This study searches 10 crystals that contain mercury for a density of 7.43 g/cm³ within 0.09 g/cm³. Each candidate is evaluated in turn with PBEsol as implemented in VASP.

Each candidate is listed below together with its mean atomic mass, which is known beforehand.

\begin{tabular}{lrr}
\hline
candidate & structure & mean atomic mass (u) \\
\hline
Zn5HgTe6 & Pm & 107.76 \\
CdHg4Se5 & R3m & 130.96 \\
Cd5Hg2S7 & R3m & 84.83 \\
Hg3TeSeS & Imm2 & 140.07 \\
Ba3Ca3Hg4 & Amm2 & 133.46 \\
Rb3KHg2O4 & Amm2 & 76.07 \\
CdHg4Te5 & I-4m2 & 155.28 \\
Hg2SeS & P-4m2 & 128.05 \\
Li2HgSn & F-43m & 83.30 \\
CdHg3Te3Se & R3m & 146.99 \\
\hline
\end{tabular}

Earlier results for crystals that contain mercury indicate that those with a higher mean atomic mass mostly also have a higher density, and this trend guides the choice of candidates.

The first candidate, Li2HgSn, gives a density of 7.31 g/cm³. Since the result lies below the target, the next candidate should have a higher mean atomic mass. The choice is Zn5HgTe6 (107.76 u), giving 6.18 g/cm³. Zn5HgTe6 does not follow the expected trend, as its result lies further from the target. Evidently the mean atomic mass is not decisive on its own, and further candidates are calculated. With the value too low, a higher mean atomic mass is sought, and CdHg3Te3Se (146.99 u) is selected. It returns 7.38 g/cm³. This crystal therefore meets the criterion of 7.43 g/cm³, and the search concludes after three runs.